Here is the search for an effective electron mass of 0.568 mₑ, within 0.020 mₑ, among 14 crystals of four elements. The effective electron mass was calculated for one candidate at a time, with r2SCAN in GPAW.

The candidates' band gaps, from calculations done earlier, are set out in this table:

\begin{tabular}{lr}
\hline
candidate & band gap (eV) \\
\hline
ZrSnPb2O6 (P4mm) & 2.8 \\
Mg2ZnCdSe4 (Cm) & 2.0 \\
Ba2ZrSnO6 (P4/mmm) & 3.0 \\
Sr2ZrTiO6 (Pmm2) & 2.9 \\
ScCuNF (P3m1) & 1.1 \\
Al2InAsP2 (Imm2) & 1.6 \\
Mg2ZrTiO6 (P4/mmm) & 1.3 \\
CaZnIN (R3m) & 0.7 \\
Zn6P3IBr2 (P31m) & 0.6 \\
CuAgSb2Se4 (Pmn2\_1) & 0.8 \\
BaCdAsF (P4/nmm) & 1.3 \\
Al5InAs5P (Pm) & 1.5 \\
NaLiMg2F6 (Amm2) & 8.1 \\
CaMgHN (I-4m2) & 1.8 \\
\hline
\end{tabular}

Past results for crystals of four elements show the band gap and effective electron mass rising together for the most part, with a larger band gap generally meaning a larger effective electron mass. That shaped the order of the search.

The first candidate was Sr2ZrTiO6, with an effective electron mass of 1.910 mₑ.

Since the result is above the target, I picked Zn6P3IBr2, whose band gap is smaller, at 0.6 eV. It came out at 0.243 mₑ.

Drawing a straight line through the two latest results gives about 1.0 eV for the band gap. ScCuNF, at 1.1 eV, is the nearest of the remaining crystals, and its result was 0.570 mₑ.

So this is the crystal in question, and the search ended after three runs.